Search among crystals that contain yttrium for a target band gap

The aim was to find which of 12 crystals that contain yttrium had a band gap of 1.67 eV, within 0.10 eV. The band gap was calculated for one candidate at a time with revPBE in SIESTA.

Each candidate's mean atomic mass, known beforehand, is given in the table below.

```
candidate,structure,mean atomic mass (u)
YHg,CsCl type,144.7
YTaO4,I-4m2,55.6
Y3GaN4,P3m1,49.1
YRe2GeC,Cmcm,109.2
YZnIn,Imma,89.7
YIn2N3,P-3m1,60.1
Y2MgNiAu,Cmmm,91.6
YAl2InN4,Pmmm,39.2
Na2YAuI6,Fm-3m,109.3
LaYAl2O6,R32,37.8
SrYIr4C4,F222,99.3
YNiBi,half-Heusler,118.9
```

The candidates were ordered using earlier results for crystals that contain yttrium: in those, a higher mean atomic mass mostly meant a smaller band gap. YIn2N3 came first and gave a band gap of 0.59 eV. The value was below the target. A lower mean atomic mass was needed, and LaYAl2O6, at 37.8 u, gave 4.48 eV. A straight line through the last two results put the target at a mean atomic mass of about 53.9 u. Of the candidates left, YTaO4 came nearest, at 55.6 u, and gave 2.41 eV. Across three runs, the best result was 2.41 eV, obtained for YTaO4. The results and the rule guiding the search indicated that the wanted crystal should have a mean atomic mass between 55.6 u and 60.1 u. Since no untried candidate lay in that range, the search was ended there.